From 11 crystals that contain germanium, a crystal with a density of 3.602 g/cm³, within 0.200 g/cm³, is to be found. Candidates are calculated singly with PET-OMAD-S in UPET 0.3.1. The mean atomic mass, already known for each candidate, is listed below.

```
candidate          mean atomic mass (u)
ZrHfSiGe (Pm)                        93
Si2Ge (Imm2)                         43
Si5GeSb8 (Pm)                        85
ZrHfSiGe (Pmm2)                      93
Si5Ge3 (C2/c)                        45
La6GaIn8Ge (I4/m)                   118
Ge5Te2Se2S (Cm)                      81
GeSnSeS3 (C2/m)                      61
Ge4TeSe3 (R3m)                       82
SiGeO4 (C222_1)                      27
Si2GeSn2 (Imm2)                      73
```

Earlier results for crystals that contain germanium show that those with a higher mean atomic mass mostly have a higher density. This is used to guide the choice of candidates.

The first candidate is La6GaIn8Ge, with a density of 7.159 g/cm³.

The result is too high. Si2GeSn2, whose mean atomic mass is lower at 73 u, follows and gives 4.708 g/cm³.

This is too high, so a crystal with a lower mean atomic mass is taken next: Si5Ge3, with 45 u. It gives 3.558 g/cm³.

This matches 3.602 g/cm³ within the tolerance, so the search is concluded with this crystal.